Calculations with PBEsol in SIESTA 5.4.2 are used to find which of 11 crystals that contain scandium has a maximum zone-centre phonon frequency without LO shift of 621.9 cm⁻¹ to within 10.0 cm⁻¹, treating one candidate at a time.

The table below lists the bulk modulus of each candidate, as obtained in earlier calculations.

\begin{tabular}{lrr}
\hline
candidate & structure & bulk modulus (GPa) \\
\hline
YSc2N3 & P-3m1 & 191.60 \\
Sc2AlInN4 & C2/m & 204.32 \\
ScGaCu2O4 & P-3m1 & 155.65 \\
ScZn3B & Pm-3m & 104.33 \\
ScGaCu2S4 & I-42m & 83.46 \\
Sc5InN6 & P4/mmm & 204.32 \\
ScTaO4 & Cmmm & 206.71 \\
ScAlN2 & P4/mmm & 224.61 \\
NaScTeS & R3m & 45.28 \\
ScInN2 & P4/mmm & 188.18 \\
YSc2N3 & Immm & 192.72 \\
\hline
\end{tabular}

In earlier results for crystals that contain scandium, the maximum zone-centre phonon frequencies without LO shift and bulk moduli mostly rise together: a higher bulk modulus goes with a higher maximum zone-centre phonon frequency without LO shift. The search draws on this.

The first calculation concerns NaScTeS. Its maximum zone-centre phonon frequency without LO shift comes out at 295.1 cm⁻¹. As the value is too low, a candidate with a higher bulk modulus is selected, namely ScInN2, with 188.18 GPa. Its result is 514.8 cm⁻¹. This is below the target, so a crystal with a higher bulk modulus is taken next. The choice is ScAlN2, whose bulk modulus is 224.61 GPa, and it gives 637.1 cm⁻¹. A linear estimate through the last two points indicates a bulk modulus of about 220.08 GPa for the target. The remaining candidate nearest to this is ScTaO4, at 206.71 GPa, which gives 820.4 cm⁻¹. Contrary to the rule of thumb, the calculation for ScTaO4 moved the result away from the target. The bulk modulus is thus not all that matters, and further candidates are examined. As the value is too high, a candidate with a lower bulk modulus is selected, namely YSc2N3 (P-3m1), with 191.60 GPa. Its result is 616.0 cm⁻¹. This satisfies the tolerance, so the crystal is the one sought. The search required five runs in total.